It is to be determined at which strain along [100] under uniaxial stress the transverse strain of Ga2In2AsP3 (Pmm2) is 0.53 %, with a tolerance of 0.05 %. LDA calculations in CP2K 2026.2 are used for this. Runs are possible at -2, -1, +1 and +2 % and at no other settings.

A first run was made at +2 %, giving -0.51 %.
It is known that a crystal that is stretched in one direction usually shrinks across it. As the current value is too low, -1 % is chosen for the next run, and a value of 0.25 % is obtained.
Drawing a straight line through the last two results gives about -2.1 % for the target. At -2 %, the nearest setting available, 0.50 % was found.
The tolerance is met, so the search is ended here.